# The biaxial strain in the (100) plane needed for a target volume per atom in AlGaIn2O6 (Cm)

We want the biaxial strain in the (100) plane at which AlGaIn2O6 (Cm) has a volume per atom of 11.87 Å³, to within 0.04 Å³. To find it we run PBEsol in VASP at several settings. Only -4.5, -3, -1.5 and 0 % are available as settings for a run.

The first run, at −1.5 %, gives 11.95 Å³.

Our last value was too high, and since stretching a crystal usually gives it more volume, we know where to look next. The run at −3 % gives 11.77 Å³.

The search ends without a match. The target of 11.87 Å³ lies between the results for −3 % and −1.5 %, which are neighbouring settings, but neither result is within the tolerance. The closer one is −1.5 %, with 11.95 Å³. A straight line between the two results reaches the target at about −2.2 %.